Tuning the lattice parameter c of ScTiN2 (P4/mmm) through the pressure

We look for the pressure that gives ScTiN2 (P4/mmm) a lattice parameter c of 4.208 Å, within 0.003 Å, using LDA calculations in GPAW. The available runs cover 0, 5, 10 and 15 GPa and nothing in between.

We start at 0 GPa and obtain 4.279 Å.

So far the result is too high, and pressure usually shortens the lattice parameters. That points the search toward 10 GPa, where the value becomes 4.231 Å.

The last two results, joined by a straight line, suggest about 14.8 GPa. At 15 GPa, the nearest setting on offer, the value is 4.210 Å.

This result falls inside the tolerance, and the search stops here.